I want to find which of the 10 crystals that contain gallium reaches a band gap of 1.28 eV, within 0.10 eV. To answer this I calculate one candidate at a time with LDA (VWN) in FLEUR MaX-R8.1. Before these calculations, all structures had been relaxed with PBEsol. Known values of the mean atomic mass for all candidates:

```
candidate           mean atomic mass (u)
GaAlN2 (P3m1)                      31.18
GaAlAs2 (P3m1)                     61.64
GaIn3AsN3 (P3m1)                   66.39
GaAlP2 (R3m)                       39.66
GaAlP2 (Pm)                        39.66
Cs2GaCuCl6 (Fm-3m)                 61.18
ScGaO3 (P6_3/mmc)                  32.54
Al2GaAs2P (P3m1)                   50.75
GaAlP2 (P3m1)                      39.66
Cs2GaAgCl6 (Fm-3m)                 65.61
```

Earlier results for crystals that contain gallium show that those with a higher mean atomic mass mostly have a smaller band gap. This relation guides the choice among the candidates.

Starting with Cs2GaCuCl6, I obtain a band gap of 0.00 eV.

Below the target, so next comes GaAlP2 (R3m), whose mean atomic mass is lower at 39.66 u. It gives 1.45 eV.

The value lies above the target, which points to a higher mean atomic mass. The next candidate is Al2GaAs2P, with 50.75 u, and it yields 1.23 eV.

That matches the target of 1.28 eV, and the search ends after three runs.